This search looks for the pressure at which the change in volume per atom of CdBi2S4 (I-42d) comes to −4.0 %, within 1.0 %. Each run uses PBE in Quantum ESPRESSO. Only the values 2, 4, 6 and 8 GPa can be sampled in the calculations.

We start at 6 GPa. The result is −22.8 %. The value is too low. With one run, the direction is not yet known. A second run at 8 GPa gives −24.4 %.

The direction was wrong. A run on the other side, at 4 GPa, gives −8.9 %. A straight line through the last two runs reaches the target at about 2.7 GPa. The nearest available setting is 2 GPa, which gives −4.4 %. This meets the target of −4.0 % within the tolerance. The search ends.

All runs described above are listed below in the order they were made.

| pressure (GPa) | change in volume (%) |
|---|---|
| 6 | −22.8 |
| 8 | −24.4 |
| 4 | −8.9 |
| 2 | −4.4 |